Using PBEsol+D3(BJ) in SIESTA, we calculate the effective electron mass of candidates from a set of 11 crystals that contain zinc, one at a time, until one lies within 0.01 mₑ of 0.13 mₑ.

For each candidate, the minimum direct gap is known from previous calculations:

```
candidate,structure,minimum direct gap (eV)
ZnCd4Se5,I-4m2,0.77
Zn2BrCl3,P-6m2,0.71
ZnS,wurtzite,2.54
Zn2HgTe2Se,I-4m2,0.38
Mg2ZnCdO4,P3m1,0.90
MgZnSe2,P6_3mc,1.83
Zn3Pb3Te5S,P3m1,1.22
Mg2ZnCdSe4,P3m1,1.47
Zn2Al3InO8,Cm,2.31
Zn2HgSeS2,Cm,0.98
Mg5ZnO6,Cmmm,3.93
```

Earlier results for crystals that contain zinc show that those with a larger minimum direct gap mostly have a larger effective electron mass. We use this to guide the choice.

Our first candidate, Mg5ZnO6, gives an effective electron mass of 0.32 mₑ.

We are above the target. The next crystal, ZnS, has a smaller minimum direct gap (2.54 eV) and gives 0.18 mₑ.

From a straight line through the last two results, the target should sit at a minimum direct gap of about 2.04 eV. MgZnSe2, with 1.83 eV, is the nearest remaining candidate and gives 0.13 mₑ.

Its value is close enough to 0.13 mₑ, which makes it the crystal we wanted. The search took three runs.